# Which of the crystals that contain cadmium has the Young's modulus I was after

The question is which of 14 crystals that contain cadmium has a Young's modulus of 67.45 GPa, within 3.00 GPa. I calculated the Young's modulus one candidate at a time with MACE-MPA-0+D3(BJ) in MACE 0.3.16.

I collected the mean nearest-neighbour distance of the candidates from earlier calculations in this table:

| candidate | structure | mean nearest-neighbour distance (Å) |
|---|---|---|
| BeCdSeS | P3m1 | 2.238 |
| Cd4HgSe5 | P6_3mc | 2.661 |
| BeCd3Se2S2 | Cmm2 | 2.318 |
| Mg4ZnCdO6 | Cm | 1.986 |
| CaMg2ZnCd2Se6 | Cm | 2.566 |
| BeCd2HgTe4 | Pmm2 | 2.640 |
| MgZn3CdTe5 | R3m | 2.685 |
| MgZnCdTe3 | P3m1 | 2.731 |
| MgZnCd2Se4 | Pm | 2.540 |
| HgCdTe2 | Cm | 2.833 |
| MgZnCdSe3 | P3m1 | 2.528 |
| Zn2Cd2Te3Se | Fmm2 | 2.597 |
| ZnCdSiO4 | Pmma | 1.878 |
| MgZnCdS3 | P3m1 | 2.400 |

Earlier results for crystals that contain cadmium suggest that the Young's modulus is mostly lower when the mean nearest-neighbour distance is larger. That guided my choice.

The first candidate is Cd4HgSe5, and its Young's modulus comes out as 31.00 GPa. To bring the value up, BeCd3Se2S2 is chosen for its smaller mean nearest-neighbour distance (2.318 Å). Result: 51.94 GPa. Fitting a straight line to the last two results, the target should be at a mean nearest-neighbour distance of roughly 2.064 Å. The closest remaining candidate is Mg4ZnCdO6 (1.986 Å), which gives 102.30 GPa. A linear estimate from the last two results gives a mean nearest-neighbour distance of roughly 2.216 Å, so I went with BeCdSeS (2.238 Å), the closest left, and got 66.51 GPa. So this is the crystal I was looking for.